# Finding the right biaxial strain in the (001) plane for the minimum direct gap of TiO2 (I4_1/amd)

Our aim was to tune the biaxial strain in the (001) plane until the minimum direct gap of TiO2 (I4_1/amd) came within 0.02 eV of 2.76 eV. All runs were done in the unnamed code with r2SCAN. The calculations could be done at -3, -1.5, 0, +1.5 and +3 % only.

The first run, at 0 %, gives 2.86 eV. Since this is too high and we do not yet know which way the value changes, we also ran +3 %, which gives 2.71 eV. A linear estimate based on the last two runs gives about +2.0 %. We ran +1.5 %, as close to that as possible, and obtained 2.77 eV. This is close enough to 2.76 eV, and we are done after three runs.